For Mn2NiCuSb2 (R3m), the strain along [0001] under uniaxial stress is sought at which the mean nearest-neighbour distance equals 2.5763 Å to within 0.0010 Å. The mean nearest-neighbour distance is calculated with PET-OMat-S using UPET. No settings other than -1.6, -0.8, 0, +0.8 and +1.6 % could be computed in this series.

A first calculation was made at +1.6 %. It gave 2.5838 Å. Given that stretching a crystal usually moves its atoms apart, a value that is too high indicates on which side the next setting should lie. Accordingly, 0 % was chosen and gave 2.5713 Å. The last two results, joined by a straight line, indicate roughly +0.64 %. At +0.8 %, the closest setting, the result was 2.5761 Å. This result falls within the accepted tolerance around the target of 2.5763 Å. No further setting was tested.